Among 13 crystals of space group P-62m, the one with a density of 4.589 g/cm³, within 0.500 g/cm³, was sought. The density was calculated for one candidate at a time at the PET-OMat-S level with UPET 0.3.1. Values of the mean atomic mass, available for all candidates beforehand, are collected below.

| candidate | mean atomic mass (u) |
|---|---|
| TiCoSi | 45.0 |
| ZrRuBi | 133.8 |
| CoWGe | 105.1 |
| GaPt2 | 153.3 |
| LiYSi | 41.3 |
| LiMg2 | 18.5 |
| Mn2NiPdSb2 | 86.4 |
| TaN | 97.5 |
| Hf6Ga2Mo | 145.1 |
| CoRhAs | 78.9 |
| TiNbSi | 56.3 |
| Pd2Si | 80.3 |
| Na2LiH6 | 6.6 |

For crystals of space group P-62m, earlier results indicate that the density is mostly higher when the mean atomic mass is higher. This relation was applied in selecting the candidates.

The search was started with Pd2Si, giving 9.256 g/cm³. A crystal with a lower mean atomic mass was required, since the result was too high. For LiYSi, with 41.3 u, the calculation yielded 3.411 g/cm³. Fitting a straight line to the last two results pointed to a mean atomic mass of about 49.2 u. Next was TiCoSi, with 45.0 u, the nearest available. Result: 5.756 g/cm³. The search did not yield the wanted crystal. According to the rule followed and the results collected, its mean atomic mass should lie between 41.3 u and 45.0 u. No candidate that remains untried has a mean atomic mass in this interval. The closest result was obtained for TiCoSi, for which 5.756 g/cm³ was computed.